Target for ZnO (rock salt): a band gap of 2.19 eV, within 0.02 eV. I change the biaxial strain in the (001) plane and calculate each setting with HSE06@PBE in GPAW. All geometries come from an earlier relaxation with PBE. My runs have to be done at one of 0, +1.5, +3 and +4.5 %.

The first run, at 0 %, gives 2.44 eV. My starting point was already at the end of the range, and the result there was too high. That leaves only one direction to go, so the next run was +3 %, which gave 2.20 eV. Close enough to 2.19 eV. Search done.